Goal: find the biaxial strain in the (0001) plane that gives LaCl3 (P6_3/m) a minimum direct gap of 4.579 eV, to within 0.005 eV. Method: rSCAN in VASP 6.6.1. These calculations start from structures relaxed with PBEsol. Runs are possible only at -4.5, -3, -1.5 and 0 %.

First run: -3 %. Result: 4.643 eV. Too high. With one point the direction is unclear. A second run at -1.5 % gives 4.616 eV. From the last two runs, a linear estimate gives about +0.6 %. The closest setting we can use is 0 %. This gives 4.577 eV. The tolerance is met, and no further run is needed.